The aim is to find, among 10 crystals of three elements, one with an elastic constant C12 of 156.82 GPa to within 7.00 GPa. Candidates are calculated one after another using SevenNet-l3i5 in SevenNet 0.13.0. Each candidate's volume per atom, from earlier calculations, appears in the table below.

```
candidate,structure,volume per atom (Å³)
Mn2CoO3,P-3m1,10.91
ZnPbS2,R-3m,21.40
NiIrSi4,R-3m,14.61
ZrCoP,P-62m,14.27
SrBi2O6,P-31m,16.73
Sr2SbCl,P4/mmm,34.74
K5CuSe3,P-62m,35.62
Ti2NbN3,P-3m1,10.07
InNi4Si,P-6m2,12.31
Hf2NiRu,Heusler,16.75
```

Among crystals of three elements, a larger volume per atom has mostly gone with a lower elastic constant C12 in earlier results. The choice of candidate follows this. Calculation begins with SrBi2O6, which gives 72.84 GPa. This is too low, so a crystal with a smaller volume per atom comes next: Ti2NbN3, whose volume per atom is 10.07 Å³. It gives 196.60 GPa. A linear estimate puts the target at a volume per atom of about 12.21 Å³. Of the remaining crystals, InNi4Si is nearest, at 12.31 Å³, and it yields 204.34 GPa. Against expectation from the volume per atom, the value for InNi4Si lies further from the target. Other factors evidently play a part, and the search continues. Since the result exceeds the target, the next candidate is NiIrSi4, with a larger volume per atom of 14.61 Å³. Its result is 113.87 GPa. From a straight line through the two latest points, a volume per atom of about 13.52 Å³ is expected to meet the target. Next comes ZrCoP, whose volume per atom of 14.27 Å³ is the closest available, with a result of 158.60 GPa. This crystal is therefore the one sought, and the search ends.